The question is at which strain along [100] under uniaxial stress the band gap of Ge4TeSe2S (Pm) reaches 1.06 eV, within 0.01 eV. This can be answered with calculations using GLLB-SC in GPAW 26.7.0. All structures used here come from an earlier relaxation with rev-vdW-DF2. Of all the settings one might want, only -2, -1, 0, +1 and +2 % can actually be computed.

Starting at 0 %, the calculation gives 1.12 eV.
This is too high. One run does not show which direction to move in, so the second run is at +2 %, giving 1.19 eV.
Drawing a straight line through the last two points puts the target near -1.7 %. I used -2 %, the closest available setting, and got 1.01 eV.
A linear estimate based on the last two runs suggests -0.9 %. The closest setting is -1 %, and the calculation there gives 1.06 eV.
That counts as a match for the target, and the search is finished after four runs.